## Locating the biaxial strain in its plane at which TiReS4 (single layer) attains a required mean nearest-neighbour distance

This section describes a search for the biaxial strain in its plane at which the calculated mean nearest-neighbour distance of TiReS4 (single layer) equals 2.3964 Å within 0.0010 Å. All runs used PBE as implemented in CP2K 2026.2. Runs are available at -0.75, 0, +0.75 and +1.5 % and at no other settings.

The first run, at 0 %, gives 2.3890 Å. The current value is too low. As stretching a crystal usually moves its atoms apart, the appropriate next setting is +1.5 %, and this yields 2.3984 Å. The results at 0 % and +1.5 % enclose the target. A run at the intermediate setting +0.75 % gives 2.3936 Å. The search ends without a setting inside the tolerance. The results for +0.75 % and +1.5 %, which are neighbours in the list of available settings, bracket the target of 2.3964 Å. The nearer result is that for +1.5 %, namely 2.3984 Å, and a straight line between the two would meet the target at about +1.19 %.